**Finding the biaxial strain in the (001) plane at which SnSiO4 (Cmmm) reaches a target electronic permittivity**

The aim is to find the biaxial strain in the (001) plane at which the electronic permittivity of SnSiO4 (Cmmm) equals 4.133 to within 0.007. I use PBE calculations carried out with the unnamed code. Calculations were feasible at -3, -2, -1 and 0 % and at no other setting.

I start at 0 % and obtain 4.198. My first result, obtained at one limit of the settings, exceeded the target. With only one direction left to explore, I ran -2 % next and obtained 4.120. Because the target falls between the values at -2 % and 0 %, the next run is at -1 %. The result is 4.156. No setting met the target. The target of 4.133 lies between the results for -2 % and -1 %, which are neighbouring settings, but neither result is within the tolerance. The closest is -2 %, with 4.120. A linear interpolation between the two suggests the target would be reached at about -1.6 %.